To find a crystal with a minimum direct gap of 1.9 eV, within 0.1 eV, among 9 crystals that contain oxygen, the candidates are calculated successively with LDA in SIESTA. These calculations start from structures that had already been relaxed with PBE.

For each candidate, the mean atomic mass is already available and is listed below.

```
candidate   structure  mean atomic mass (u)
BiVO4        I4_1/amd                  54.0
K3CO3F           R-3c                  24.5
VAlAg4O6         F222                  50.4
YTaO4           P-4m2                  55.6
Li2TaNbO6          R3                  38.4
ScAlO3            R3c                  24.0
Al4SiO8          C2/m                  20.3
Ba2SrTi3O9       Cmmm                  43.3
KZr2BiO6         C2/m                  52.7
```

Earlier results for crystals that contain oxygen show that those with a higher mean atomic mass mostly have a smaller minimum direct gap, and this guides the choice of candidates. For Al4SiO8, the first candidate, the calculation yields 4.4 eV. To lower the result, the search moves to a higher mean atomic mass, selecting VAlAg4O6 (50.4 u). The value obtained is 0.2 eV. The last two results, joined by a straight line, point to a mean atomic mass of about 38.2 u. This is best matched among the remaining candidates by Li2TaNbO6 (38.4 u), for which the value is 3.4 eV. On a linear estimate, the target should be met at a mean atomic mass near 44.0 u. Ba2SrTi3O9, with a mean atomic mass of 43.3 u, is the nearest of the remaining crystals and gives 1.9 eV. This crystal thus satisfies the criterion, and the search ends here.